The goal is a Drude plasma energy of 8.705 eV for Al2Cu (I4/mcm), within 0.010 eV. We vary the strain along [001] under uniaxial stress and calculate each setting with r2SCAN in the unnamed plane-wave code. The workflow accepts only -1.2, 0, +1.2 and +2.4 % as settings, so the answer has to come from this list.

Our first run uses 0 % and returns 8.680 eV. The value is too low. With only one run we cannot tell the direction, so a second run at -1.2 % follows and gives 8.595 eV. We move away from the target, so the next run goes the other way, to +1.2 %, and yields 8.684 eV. The last step goes the right way but not far enough, so we continue to +2.4 %. It gives 8.734 eV. We find no setting that hits 8.705 eV. The results for +1.2 % and +2.4 % sit on either side of it, both outside the tolerance. Of the two, +1.2 % is closer, with 8.684 eV. A straight line through both results crosses 8.705 eV near +1.7 %.